The question here: at what biaxial strain in the (11-20) plane does the in-plane stress of GaInN2 (P3m1) reach -4.7 GPa, within 0.9 GPa? We answer it with r2SCAN calculations in VASP 6.6.1. Calculations can be done at -3, -1.5, +1.5 and +3 % and at no other settings.

Starting at +3 %, we obtain 8.9 GPa.

We are too high at the moment. Recall that more stretching needs more tensile stress. Following that, we try -1.5 % next, which gives -4.5 GPa.

That meets the target, so we stop after two runs.